# Screening crystals that contain iodine by band gap

The task is to find which of 12 crystals that contain iodine has a band gap of 0.419 eV, within 0.070 eV. We calculate the band gap for one candidate at a time with rev-vdW-DF2 in VASP 6.6.1.

Earlier calculations give the mean nearest-neighbour distance for each of the candidates, as listed below.

```
candidate,structure,mean nearest-neighbour distance (Å)
ZrI4,P2/c,2.79
RuAsI,P-6m2,2.62
Ag2PbSbI,P3m1,2.87
ZrI4,P-43m,2.69
InFePI,P4mm,2.57
GeBi2Sb2I2,R-3m,3.11
Cr2BiIBr2,Pmm2,2.61
ScAuIN,R3m,2.49
ScInPI,P-6m2,2.68
IClF6,Cm,1.87
BaGeI2F2,R-3m,2.89
Ba3SnI8,P3m1,3.39
```

Earlier results for crystals that contain iodine show that those with a larger mean nearest-neighbour distance mostly have a larger band gap. We use this to guide the choice.

For ScAuIN, the first crystal we try, the result is 0.000 eV. Since the result is too low, the next candidate should have a larger mean nearest-neighbour distance. We take ScInPI (2.68 Å) and get 0.000 eV. To bring the result up, we choose Ag2PbSbI, whose mean nearest-neighbour distance of 2.87 Å is larger. Its result is 0.382 eV. With this result, the crystal we were after has been found.